The task is to find one of 11 crystals that contain magnesium whose shear modulus is 80.12 GPa, within 3.00 GPa. The shear modulus is obtained from calculations with MACE-MPA-0 in MACE, made for a single candidate at a time. Previous calculations have already established the mean nearest-neighbour distance of the candidates, and these values are listed here.

```
candidate    structure  mean nearest-neighbour distance (Å)
MgCu4O5            R3m                                1.962
MgZn3Si4N8          P1                                1.834
MgGa6Ir6        P6/mmm                                2.583
MgZn2Te2Se          Cm                                2.609
Mg4SiSnO8        F-43m                                1.891
MgCd2SnO4         Pmm2                                2.096
La2MgSiO6          R-3                                1.972
LiMg2Zn        Heusler                                2.860
Mg2HgSeS2         P3m1                                2.532
Mg3Cd3Se4S2         Cm                                2.554
Mg3CoF8           Cmmm                                2.024
```

Earlier results for crystals that contain magnesium show that those with a larger mean nearest-neighbour distance mostly have a lower shear modulus. This guides the choice among the candidates.

A first calculation, for MgZn3Si4N8, gives 108.70 GPa.

As the last result is too high, we move to Mg3CoF8, whose mean nearest-neighbour distance is larger at 2.024 Å, and obtain 46.44 GPa.

Taking the last two results as lying on a straight line, one expects the target near a mean nearest-neighbour distance of 1.921 Å. We therefore calculate Mg4SiSnO8, whose mean nearest-neighbour distance of 1.891 Å is the closest left, and obtain 80.67 GPa.

This time the target is met: Mg4SiSnO8 gives 80.67 GPa, found after three runs.